The density of crystals of space group P3m1 that contain sulfur and a search for a target value

This part looks for a crystal among 10 crystals of space group P3m1 that contain sulfur whose density is 3.93 g/cm³, with a tolerance of 0.10 g/cm³. Candidates are calculated one after the other with PET-OMAD-S+D3(BJ), using UPET 0.3.1. The following table gives the mean atomic mass of all candidates, which is known beforehand.

| candidate | mean atomic mass (u) |
|---|---|
| Cd3Te2S | 104.08 |
| Cd2TeS | 96.12 |
| W4Se3S5 | 94.38 |
| MgZnHgS3 | 64.41 |
| Zn6TeSe3S2 | 68.41 |
| WMo3Se5S3 | 80.23 |
| MgZn2SeS2 | 49.69 |
| Mo2Se3S | 76.81 |
| Al2Ga5InS8 | 48.37 |
| Cd4Hg2SeS5 | 90.84 |

Among crystals of space group P3m1 that contain sulfur, a higher mean atomic mass has mostly been found together with a higher density in earlier results, so this helped decide which candidate to try next.

1. WMo3Se5S3 is calculated first, with a result of 7.48 g/cm³.
2. Since the result is above the target, a crystal with a lower mean atomic mass is chosen next. This is Al2Ga5InS8, whose mean atomic mass is 48.37 u, and it gives 3.87 g/cm³.

This matches the target of 3.93 g/cm³ within the tolerance, so the search among the crystals ends here.